We sought the biaxial strain in the (100) plane at which the density of TiTaCo5Ru (Pmm2) reaches 10.770 g/cm³, within 0.020 g/cm³. The density was calculated with r2SCAN in VASP. Only -1, 0, +1 and +2 % are available as settings for the runs.

The first run, at 0 %, gives 10.875 g/cm³.

It is known that stretching a crystal usually lowers its density. The result so far was too high, so the next setting was +2 %. This gave 10.672 g/cm³.

A straight line through the last two runs points to about +1.0 %. The run at +1 %, the nearest setting, gives 10.770 g/cm³.

This lies within the tolerance, which ends the search after three runs.

The following table gives every run, in the order in which it was carried out.

| strain (%) | density (g/cm³) |
|---|---|
| 0 | 10.875 |
| 2 | 10.672 |
| 1 | 10.770 |